The question is which of 10 crystals that contain aluminium reaches a longitudinal speed of sound of 9.9 km/s, within 0.2 km/s. Candidates are calculated one after another using PBE in the unnamed code.

Earlier calculations give the volume per atom of every candidate:

```
candidate             volume per atom (Å³)
GaAlAs2 (Pmn2_1)                      23.6
ScAlN2 (R-3m)                         10.0
Al2Ru (Fddd)                          14.0
AlGa2In3As3P3 (P31m)                  25.0
Ti2AlN3 (C2/m)                         9.3
AlCo2O4 (spinel)                      10.0
AlGaSbAs (Pm)                         26.7
Al3In2N5 (R-3m)                       10.3
Sc4AlN5 (I4/mmm)                      11.0
AlW3C2 (P6_3/mmc)                     12.6
```

Earlier results for crystals that contain aluminium show that those with a larger volume per atom mostly have a lower longitudinal speed of sound. This guides the choice.

A first calculation for GaAlAs2 gives 5.2 km/s. That is below the target, so the next candidate should have a smaller volume per atom: Ti2AlN3, whose volume per atom is 9.3 Å³. It gives 10.2 km/s. Following a straight line through the last two results, a volume per atom of about 10.2 Å³ should fit. Al3In2N5, with 10.3 Å³, is the nearest remaining and gives 7.9 km/s. To raise the result, the next crystal has a smaller volume per atom: ScAlN2, at 10.0 Å³. Its calculation gives 10.0 km/s. Close enough to 9.9 km/s, so this crystal is the one looked for.